# The thickness of a film with (110) faces that gives ScAlN2 (P4/mmm) a chosen mean nearest-neighbour distance

Runs with LDA in VASP 6.6.1 search for the thickness of a film with (110) faces that brings the mean nearest-neighbour distance of ScAlN2 (P4/mmm) to 2.049 Å, within 0.001 Å. The available settings are 6.4, 8.5, 10.7 and 12.8 Å, and nothing in between can be run.

Starting at 10.7 Å yields 2.064 Å.

The value exceeds the target. To find the direction, a second run is made at 12.8 Å. Result: 2.072 Å.

The last step went the wrong way. Next comes 8.5 Å, on the other side. It gives 2.051 Å.

That step moved toward the target, not far enough. A run at 6.4 Å yields 2.049 Å.

That is within the tolerance of the target, so the search ends.